My goal was a strain normal to the plane of −2.3 % for Sn3Pb4Se7 (R-3m), within 0.2 %, by adjusting the biaxial strain in the (0001) plane. I did the calculations in VASP at the LDA level. The settings available to me are -2, -1, +1 and +2 %, and nothing in between.

I began with −2 %, which gave 2.3 %. The last result was too high, and since a crystal that is stretched in a plane usually gets thinner across it, +1 % was the sensible next setting. That run gave −1.1 %. A straight line through the last two runs reaches the target at about +2.1 %. The nearest setting I could use was +2 %, and it gave −2.2 %. Close enough to the target, so I stopped here.

The table below collects the runs described above, in the order in which I made them.

```
strain (%)  normal strain (%)
−2                        2.3
1                        −1.1
2                        −2.2
```